### Finding the share of Ti replaced by Ta at which Ti2Si3Ge (C2) reaches a set volume per atom

For Ti2Si3Ge (C2) I look for the share of Ti replaced by Ta that brings the volume per atom to 15.231 Å³, give or take 0.030 Å³, using PBE in the unnamed plane-wave code. Runs are possible at 0, 25, 50, 75 and 100 % only, so I have to work with those points.

Starting point: 50 %, giving 14.869 Å³. That is too low, and one run does not tell me which way to move, so I try 75 % next. It gives 15.006 Å³. Right direction, too small a step. Next run at 100 %: 15.221 Å³. This is close enough to 15.231 Å³, and the search ends.